# Tuning Ga3AsP2 (P3m1) to a wanted band gap by varying the biaxial strain in the (0001) plane

To find the biaxial strain in the (0001) plane that brings the band gap of Ga3AsP2 (P3m1) to 1.79 eV (within 0.01 eV), I ran a series of G0W0@PBE calculations with ABINIT. The crystal structures were relaxed beforehand with PBEsol, not with the method used for these values. The settings available are -2.25, -1.5, -0.75 and 0 %. No other values can be run.

The first run, at -1.5 %, gives 1.69 eV. Too low, but a single run doesn't show the trend. A second run at -0.75 % gives 1.77 eV. Moving on in the same direction, to 0 %, gives 1.80 eV. The result is within the tolerance around the target, which ends the search after three runs. An interpolation between the runs puts exactly 1.79 eV near -0.250 %.